The band gap across crystals that contain tin and the crystal closest to a target

The task: find, among 9 crystals that contain tin, a crystal whose band gap is 1.983 eV within 0.080 eV. We run PBEsol in GPAW, one candidate at a time. The crystal structures were relaxed beforehand with r2SCAN, a different method from the one used here. The mean atomic mass of each candidate is already known and listed here.

```
candidate,mean atomic mass (u)
SnO2 (P6_222),50
ZnSnSb2 (I-42d),107
ZrHfSn2O8 (Pmm2),53
ZnCuAgSnTe4 (I-4),108
Be2GeSnAs4 (I-4),64
MgSn2O3 (P3m1),52
Pt3Sn (Cu3Au type),176
SnPb3C2 (P-3m1),127
SrCdSn2P4 (I-4),70
```

Among crystals that contain tin, a higher mean atomic mass has mostly gone with a smaller band gap in earlier results. That guides which candidate we try. First up is ZnSnSb2, which gives 0.000 eV. That is too low, so the next pick has a lower mean atomic mass: SnO2, at 50 u. It gives 2.001 eV. The search stops with this crystal, since it is the one we were looking for.